## Screening films that contain lead for a given ionisation energy

The question is which of 11 films that contain lead has an ionisation energy within 0.030 eV of 4.831 eV. Calculations with r2SCAN in GPAW 26.7.0 are made for one candidate after another. Earlier calculations give the band gap of every candidate. These values are collected in the table below.

```
candidate        crystal structure    film  band gap (eV)
MgPbTeSe(11-20)                R3m   4.3 Å            2.3
Pb4TeSe2S(001)                C2/m  14.2 Å            1.4
Pb5SeS4(100)                  C2/m  18.5 Å            0.8
CdPb2S3(100)                  Immm   4.0 Å            2.2
Pb6Te5Se(10-10)              P-3m1  11.7 Å            0.7
MgPb2Te2Se(110)               I4mm   9.4 Å            1.1
PbSnS2(010)                   Amm2   4.1 Å            1.7
Pb3Se2S(001)                  Immm  12.8 Å            1.2
SnPb2Se3(100)               I4/mmm   8.6 Å            1.1
Pb2SeS(100)                 P4/nmm   4.3 Å            1.9
PbTe(001)                rock salt   9.7 Å            1.1
```

Earlier results for films that contain lead show that those with a larger band gap mostly have a higher ionisation energy. This guides the choice of candidates.

The search starts with Pb4TeSe2S(001), which gives 5.485 eV. Since the result is too high, Pb6Te5Se(10-10) is chosen next for its smaller band gap of 0.7 eV. It yields 4.780 eV. Line through the last two results: band gap ≈ 0.8 eV. Nearest candidate left is Pb5SeS4(100) at 0.8 eV. It gives 4.670 eV. Contrary to expectation, Pb5SeS4(100) lies further from the target. This shows that the band gap alone does not decide the outcome. Since the result is too low, MgPb2Te2Se(110) is chosen next for its larger band gap of 1.1 eV. It yields 4.656 eV. With MgPb2Te2Se(110), the search moved away from the target despite the rule of thumb. The band gap is only part of the picture. Being below the target, this calls for a candidate with a larger band gap. Pb3Se2S(001), at 1.2 eV, gives 4.844 eV. With this result, the target of 4.831 eV is met within the tolerance. The crystal sought has thus been found.